## The biaxial strain in the (0001) plane required for a chosen density in CrWTe4 (P-6m2)

The task is to find the biaxial strain in the (0001) plane that puts the density of CrWTe4 (P-6m2) at 8.21 g/cm³, with a tolerance of 0.01 g/cm³. We calculate with rev-vdW-DF2, using VASP. The available settings are -1.2, 0, +1.2 and +2.4 %. There are no runs at any other setting.

The first calculation, at 0 %, yields 8.09 g/cm³.
The value so far is too low. Since stretching a crystal usually lowers its density, the next setting to try is -1.2 %, on the side that this points to. It gives 8.21 g/cm³.
That meets the target of 8.21 g/cm³ within the tolerance, which ends the search.